**Films with (11-20) faces with a specified electron affinity**

Among 12 films with (11-20) faces, a crystal is sought whose electron affinity is 4.479 eV ± 0.040 eV. Candidates are calculated one by one with PBE in VASP 6.6.1. The geometries were taken from a prior relaxation with PBEsol. For each candidate, the band gap is available from earlier calculations. The values are these:

| candidate | crystal structure | film | band gap (eV) |
|---|---|---|---|
| Si2GeC(11-20) | P3m1 | 6.9 Å | 0.2 |
| GaInSb2(11-20) | P3m1 | 4.4 Å | 1.3 |
| GaAlAs2(11-20) | R3m | 8.0 Å | 1.0 |
| WO3(11-20) | P6/mmm | 12.3 Å | 0.2 |
| Ge2SnS3(11-20) | P3m1 | 3.8 Å | 1.2 |
| In2SbP(11-20) | R3m | 6.6 Å | 0.3 |
| CaAl2Si2(11-20) | – | 8 Å, Ca at the surface | 0.4 |
| SnPbSeS(11-20) | R3m | 6.3 Å | 0.3 |
| Ca2IN(11-20) | R-3m | 3.8 Å | 1.4 |
| Al2O3(11-20) | R-3c | 7.2 Å | 3.2 |
| BeGeAs2(11-20) | P3m1 | 7.6 Å | 0.7 |
| Mg2Zn2TeSe3(11-20) | – | 8 Å, Te at the surface | 2.2 |

Earlier results for films with (11-20) faces show that those with a larger band gap mostly have a smaller electron affinity. This guides the choice of the next candidate. Run 1: Al2O3(11-20), 3.670 eV. Too low. Next: Mg2Zn2TeSe3(11-20), with a smaller band gap (2.2 eV). Result: 3.542 eV. The result for Mg2Zn2TeSe3(11-20) runs counter to the expected trend and moves away from the target, which shows that more than the band gap is involved. Further candidates are calculated. Since the value lies below the target, GaInSb2(11-20) is chosen for its smaller band gap of 1.3 eV. It yields 3.737 eV. Since the value lies below the target, BeGeAs2(11-20) is chosen for its smaller band gap of 0.7 eV. It yields 4.494 eV. With this result the crystal matches the target of 4.479 eV within the tolerance, and the search stops.